## Selection from crystals that contain palladium by bulk modulus

Target: a bulk modulus of 116 GPa within 5 GPa, among 15 crystals that contain palladium. Each candidate was calculated individually with MACE-MPA-0 using MACE 0.3.16.

For each candidate, the volume per atom is available from earlier calculations and is given in the following table.

```
candidate            volume per atom (Å³)
ZnCo3PdPt3 (P4mm)                    13.7
FeCo3Ni3Pd (P4mm)                    11.7
AuPdSn4Bi4 (C2)                      28.0
Cu2PdSn (P2_1/m)                     15.1
AlFePdRh (Pmmm)                      14.0
FeCoNiPd (Pmmm)                      12.5
Fe5Co2Pd3 (P4/mmm)                   13.1
MnFeNiPd (Pmmm)                      13.2
PdS (P4_2/mmc)                       19.3
Fe3Pd5 (Pm)                          14.5
PdPt3Bi7Sb (R3)                      26.2
MnFePd (I4mm)                        13.8
Co3Pd3Mo2 (Pmmm)                     13.5
AuPd2SnSb (P3m1)                     20.3
Fe2CoNi8Pd (P4/mmm)                  11.5
```

For crystals that contain palladium, earlier results indicate that the bulk modulus tends to be lower when the volume per atom is larger. This was used to select the next candidate.

The search starts with AlFePdRh, which gives 186 GPa.

Too high. Moving to a larger volume per atom, the next candidate is AuPd2SnSb (20.3 Å³), which yields 97 GPa.

The linear estimate from the last two results is a volume per atom of about 19.0 Å³. The closest remaining candidate is PdS, with 19.3 Å³, and it yields 100 GPa.

This is below the target, so a crystal with a smaller volume per atom was chosen next: Cu2PdSn, whose volume per atom is 15.1 Å³. It gives 114 GPa.

This crystal is the one sought, and the search ends after four runs.